### Biaxial strain in the (11-20) plane required for a target minimum direct gap in ScGaO3 (P6_3/mmc)

Task: find the biaxial strain in the (11-20) plane at which the minimum direct gap of ScGaO3 (P6_3/mmc) reaches 3.18 eV, within 0.03 eV. Calculations with LDA in CP2K 2026.2 answer this. Only the following settings are available for runs: -2.4, -1.2, 0, +1.2 and +2.4 %.

The first run, at 0 %, gives 3.08 eV.

Below target, direction unknown. Next run at +2.4 %: 2.79 eV.

A linear estimate from the last two runs puts the target at about -0.8 %. The run at -1.2 %, the closest setting, gives 3.20 eV.

With this result inside the tolerance, the search ends. It took three runs.